Which of the crystals of three elements has the wanted band gap

The task: among 10 crystals of three elements, find one with a band gap of 2.93 eV, within 0.10 eV. Each candidate is calculated in turn with vdW-DF-cx in VASP. Each crystal structure was first relaxed with PBEsol, then used in these calculations. For every candidate, the mean atomic mass is known in advance:

```
candidate          mean atomic mass (u)
Ti3GeO8 (C2)                      28.69
Sr2SnO4 (I4/mmm)                  51.14
BaNiS2 (P4/nmm)                   65.04
ScGaO3 (P6_3/mmc)                 32.54
CdZnS2 (R3m)                      60.48
CeAlSn (I4_1md)                   95.27
Rb2Ni3S4 (Fmmm)                   52.81
FeNiB2 (P2_1/m)                   34.04
GeBiTe2 (R-3m)                   134.20
NbVN2 (P3m1)                      42.97
```

For crystals of three elements, earlier results help. When the mean atomic mass is higher, the band gap is mostly smaller. The choice follows this trend.

The search begins with CdZnS2. It gives 1.33 eV.

Too low. We move to a lower mean atomic mass and pick Ti3GeO8 (28.69 u). The result is 3.52 eV.

The linear estimate is a mean atomic mass of about 37.25 u. Nearest among the rest is FeNiB2, with 34.04 u. Its result is 0.00 eV.

The value is below the target. Next is ScGaO3, with a lower mean atomic mass of 32.54 u. It gives 2.93 eV.

It meets the tolerance. This crystal is the answer, found after four runs.